Finding the biaxial strain in the (10-10) plane that gives InCuO2 (R-3m) a chosen band gap

We want to find the biaxial strain in the (10-10) plane at which InCuO2 (R-3m) has a band gap of 0.20 eV, give or take 0.01 eV. To find it, we run PBE calculations in GPAW. The available settings are limited to -1.6, -0.8, 0 and +0.8 %.

The first run, at 0 %, gives 0.24 eV.

Since the value is too high and one run shows no direction, we add a run at -0.8 %. It comes out at 0.30 eV.

A linear estimate from the last two runs points to about +0.53 %. The nearest setting we can use is +0.8 %, and it gives 0.18 eV.

No setting reaches the target. The settings 0 % and +0.8 % are neighbours, and the target of 0.20 eV lies between their results, but neither result is within the tolerance. The closer one is +0.8 %, with 0.18 eV. A straight line between the two results would reach the target at about +0.53 %.